The aim was an in-plane stress of 2.5 GPa for SrGaSiH (P3m1), within 0.3 GPa, by adjusting the biaxial strain in the (10-10) plane. All runs were PBEsol calculations in VASP. The calculations can only be run at -2.4, -1.2, +1.2 and +2.4 %.

Starting at +1.2 %, I obtained 1.3 GPa. Because more stretching needs more tensile stress, a value that is too low tells you which side of the range to search. I therefore went to +2.4 % and got 2.5 GPa. That falls within the tolerance, so no further runs were needed.